Which biaxial strain in the (0001) plane brings the density of ZrHfCN (R3m) to 10.49 g/cm³? We accept results within 0.04 g/cm³. Each run is done with VASP 6.6.1 at the PBEsol level. The list of possible settings is fixed: -3, -1.5, 0, +1.5 and +3 %. Runs at other settings are not possible.

Starting point: 0 %. This gives 10.19 g/cm³. The last result is too low. The relevant physics is that stretching a crystal usually lowers its density. −1.5 % lies on the side this suggests. Its result is 10.41 g/cm³.

Right direction, too short a step. A run at −3 % gives 10.62 g/cm³. −3 % and −1.5 % are neighbours among the available settings. Their results bracket the target of 10.49 g/cm³. Neither result is close enough. The better of the two is −1.5 %, which gives 10.41 g/cm³. On a straight line between them, the target would sit at about −2.1 %.